## Adjusting biaxial strain in the (001) plane to reach a target band gap in NaPN2 (I-42d)

This search looks for the biaxial strain in the (001) plane that brings the band gap of NaPN2 (I-42d) to 4.269 eV within 0.020 eV. All runs use PBEsol in SIESTA. For now, the runs are limited to the settings 0, +1.5, +3 and +4.5 %.

The search begins at 0 %, which gives 4.457 eV. Starting from an end setting gave a result that is too high. The search therefore proceeds in the one direction left open, to +3 %, where the result is 4.279 eV. Here the result falls within the tolerance around the target 4.269 eV, and the search ends.